Here the task is to find the pressure that brings the volume per atom of PbTiO3 (P4mm) to 11.9 Å³, with a tolerance of 0.1 Å³. The runs are done with PET-MAD-S 1.6 in UPET 0.3.1. Runs are possible at 0, 4, 8 and 12 GPa, and at no other settings.

I begin at 12 GPa, which gives 11.6 Å³.

The current result is too low. I use the fact that pressure lowers the volume per atom, so 8 GPa is the natural next step. It gives 11.8 Å³. The result lies within the tolerance of the target, so I am done after two runs.